## Molybdenum vacancies in crystals that contain selenium: selection by defect formation energy

Calculations with rVV10 in the unnamed plane-wave code, made for one candidate at a time, are used to identify which of 9 molybdenum vacancies in crystals that contain selenium has a defect formation energy of 2.5 eV, within 0.1 eV. Values of the outward shift of the neighbours, taken from earlier calculations, are shown for every candidate in the table.

| candidate | crystal structure | defect | mean outward shift of neighbours (Å) |
|---|---|---|---|
| WMo2Te4Se2 | P-6m2 | Mo vacancy, cell of 35 atoms | -0.08 |
| W2Mo2Se3S5 | P3m1 | Mo vacancy (site 2 of 2), cell of 35 atoms | 0.02 |
| V2Mo2Te7Se | P3m1 | Mo vacancy (site 1 of 2), cell of 35 atoms | -0.06 |
| Mo2SeS3 | Pm | Mo vacancy (next to 4 S and 2 Se), cell of 35 atoms | 0.00 |
| TaMoSe4 | Cm | Mo vacancy, cell of 35 atoms | -0.16 |
| MoSeS | Pnma | Mo vacancy, cell of 23 atoms | 0.03 |
| Mo2TeSeS2 | P3m1 | Mo vacancy (site 4 of 4), cell of 35 atoms | 0.06 |
| WMo3Te6Se2 | – | Mo vacancy (next to 2 Mo, 1 Se and 5 Te), sheet, cell of 23 atoms | -0.01 |
| Mo4Te7Se | Cm | Mo vacancy (site 4 of 4), cell of 23 atoms | -0.03 |

Earlier results for molybdenum vacancies in crystals that contain selenium show that those with a larger outward shift of the neighbours mostly have a higher defect formation energy, and this guides the choice. First in line is the Mo vacancy in MoSeS. Its calculated defect formation energy is 4.9 eV. Because the last result is too high, the Mo vacancy in WMo2Te4Se2 is chosen next for its smaller outward shift of the neighbours, -0.08 Å. It yields 2.5 eV. With this value inside the tolerance, the search is complete after two runs.